Among 12 sheets that contain zirconium, which one has an ionisation energy of 6.4 eV, to within 0.1 eV? Candidates are calculated one after the other with r2SCAN+D3(BJ) in VASP 6.6.1. For all candidates, the band gap has already been calculated. The values are collected below.

| candidate | form | band gap (eV) |
|---|---|---|
| ZrS2 | single layer | 1.5 |
| ZrHfS4 | single layer | 1.5 |
| Zr2HfSnS8 | single layer | 1.3 |
| ZrHfTeS3 | single layer | 0.2 |
| ZrSnS4 | single layer | 0.7 |
| ZrHfSe4 | 2 layers | 0.8 |
| ZrSn2S6 | single layer | 1.4 |
| ZrHfSn2S8 | single layer | 1.7 |
| ZrHf3Se8 | single layer | 0.9 |
| Zr2TiSe6 | single layer | 0.4 |
| Zr2PtSnS8 | 2 layers | 1.4 |
| Zr3Se2S4 | 2 layers | 1.2 |

In earlier results for sheets that contain zirconium, those with a larger band gap have mostly shown a higher ionisation energy. The search makes use of this relation when selecting candidates.

1. For ZrHfTeS3, the first crystal considered, the calculation gives 5.2 eV.
2. This is too low, so a crystal with a larger band gap is chosen next: Zr3Se2S4, with a band gap of 1.2 eV. It gives 6.4 eV.

The value agrees with the target of 6.4 eV within the tolerance, so this crystal is the one being looked for.